**Adjusting the biaxial strain in the (001) plane until Ga4CuRu (Pmmm) has the wanted volume per atom**

The question is at which biaxial strain in the (001) plane the volume per atom of Ga4CuRu (Pmmm) reaches 14.785 Å³, within 0.020 Å³. I answer it with LDA calculations in GPAW. Keep in mind that the setup allows -0.75, 0, +0.75 and +1.5 % and nothing else.

My first run is at +0.75 %. It gives 15.056 Å³. So far the value comes out too high. I choose 0 % next because stretching a crystal usually gives it more volume, and it gives 14.915 Å³. Going by a straight line through the last two points, the target lies at about −0.69 %. So I take −0.75 %, the nearest setting, which gives 14.777 Å³. That result is close enough to 14.785 Å³, and the search ends after three runs.